I looked for a crystal among 10 crystals of space group P2/m whose formation energy is -1.3711 eV/atom, allowing 0.0800 eV/atom either way, using PW91 in SIESTA 5.4.2 on one candidate at a time. The candidates and their mean atomic masses, which are already known:

| candidate | mean atomic mass (u) |
|---|---|
| GaInCu2O4 | 46.95 |
| ZrTa2NbN4 | 75.26 |
| TiTa2NbN4 | 69.84 |
| Zr2TiN3 | 45.39 |
| Ta2NbWO8 | 63.89 |
| W3Mo | 161.87 |
| Cr7W | 68.48 |
| ScInCu2O4 | 43.86 |
| Fe2Co2NiPd3 | 75.94 |
| Al3Cu2Ru5 | 71.34 |

For crystals of space group P2/m, earlier results suggest that the formation energy is mostly higher when the mean atomic mass is higher. I pick the next candidate with this in mind.

1. For ScInCu2O4, the first candidate, I get -1.7734 eV/atom.
2. The value falls short, so the next candidate is Ta2NbWO8, with the higher mean atomic mass of 63.89 u. I get -2.4748 eV/atom.
3. The rule of thumb fails for Ta2NbWO8: the result moved away from the target. Clearly the mean atomic mass is not all that matters. I keep searching. To bring the value up I go to a higher mean atomic mass: Fe2Co2NiPd3 at 75.94 u gives -0.0040 eV/atom.
4. The last two results define a straight line that reaches the target at a mean atomic mass of about 69.27 u. Of the candidates not yet calculated, TiTa2NbN4 (69.84 u) is closest, and its result is -1.3764 eV/atom.

The result is close enough to -1.3711 eV/atom, which makes this the crystal I was after.